Finding the volume per atom that gives Yb (Pm-3m) a chosen pressure

What volume per atom brings the pressure of Yb (Pm-3m) to 1.2 GPa? We accept anything within 0.6 GPa and find it with LDA calculations in the unnamed code. Keep in mind that runs are possible only at 26.964, 30.641, 31.867 and 33.093 Å³, and at no other setting.

We begin at 31.867 Å³, which gives -0.6 GPa. The result is too low. It helps to recall that a smaller volume means a higher pressure. Following that, we try 30.641 Å³, which gives 0.0 GPa. From the last two runs, a linear estimate says about 28.2 Å³. We go to 26.964 Å³, as close as we can get, and the result is 3.2 GPa. So the search ends without a setting that works. The results for 26.964 Å³ and 30.641 Å³ sit on either side of 1.2 GPa, and each is outside the tolerance. Of the two, 30.641 Å³ comes closest, with 0.0 GPa. Drawing a straight line between them, we would reach the target at roughly 29.3 Å³.